A search of films with (10-10) faces for a target surface energy

This section shows how to search a set of 9 films with (10-10) faces for a surface energy of 3.64 J/m², within 0.10 J/m². The surface energy of each candidate is calculated in turn with r2SCAN in the unnamed plane-wave code.

For each candidate, the mean nearest-neighbour distance is known from earlier calculations and is shown below.

```
candidate       crystal structure    film  mean nearest-neighbour distance (Å)
GaIn5N6(10-10)               P31m  10.4 Å                                 2.05
LiC6(10-10)                P6/mmm  11.2 Å                                 1.51
CdCN2(10-10)                 R-3m   5.1 Å                                 1.45
Mo2C(10-10)                 P-31m   4.5 Å                                 2.06
Ga2InP3(10-10)             P6_3mc  10.2 Å                                 2.37
ScOs2(10-10)             P6_3/mmc   4.5 Å                                 2.60
WB3(10-10)                   R-3m   4.5 Å                                 1.79
CaLi2(10-10)             P6_3/mmc   5.3 Å                                 3.17
CaMg2(10-10)             P6_3/mmc   5.4 Å                                 3.18
```

To choose among the candidates, we can draw on earlier results for films with (10-10) faces. In these, crystals with a larger mean nearest-neighbour distance mostly have a lower surface energy.

1. A first calculation is made for Mo2C(10-10). The result is 3.17 J/m².
2. The result falls short of the target. Following the rule of thumb, we move to a smaller mean nearest-neighbour distance and calculate WB3(10-10), whose mean nearest-neighbour distance is 1.79 Å. The result is 3.59 J/m².

This crystal meets the target within the tolerance, which concludes the search.